Search of films with (10-10) faces for a given surface energy

Search across 9 films with (10-10) faces. Target surface energy: 1.031 J/m² ± 0.010 J/m². Each candidate is run with Stillinger-Weber in LAMMPS. Earlier calculations supply mean nearest-neighbour distance for all candidates, listed below.

\begin{tabular}{lrrr}
\hline
candidate & crystal structure & film & mean nearest-neighbour distance (Å) \\
\hline
ZnS(10-10) & wurtzite & 16.7 Å & 2.34 \\
CdSe(10-10) & wurtzite & 15.2 Å & 2.62 \\
HgS(10-10) & wurtzite & 14.4 Å & 2.54 \\
Cd6TeSe2S3(10-10) & P31m & 13.0 Å & 2.56 \\
Zn2CdHg3Se3S3(10-10) & P31m & 6.2 Å & 2.45 \\
ZnSe(10-10) & wurtzite & 14.0 Å & 2.45 \\
Zn2SeS(10-10) & P6\_3mc & 6.7 Å & 2.38 \\
Zn3Cd3TeSe3S2(10-10) & P31m & 18.9 Å & 2.47 \\
ZnTe(10-10) & wurtzite & 15.1 Å & 2.64 \\
\hline
\end{tabular}

Earlier results for films with (10-10) faces show that a larger mean nearest-neighbour distance mostly comes with a lower surface energy. This guides the choice of candidate.

1. First candidate: HgS(10-10). Surface energy: 0.573 J/m².
2. The result is below target, so ZnS(10-10), with a smaller mean nearest-neighbour distance of 2.34 Å, is next. It gives 1.034 J/m².

The result is close enough to 1.031 J/m², so this crystal is the one. Search finished.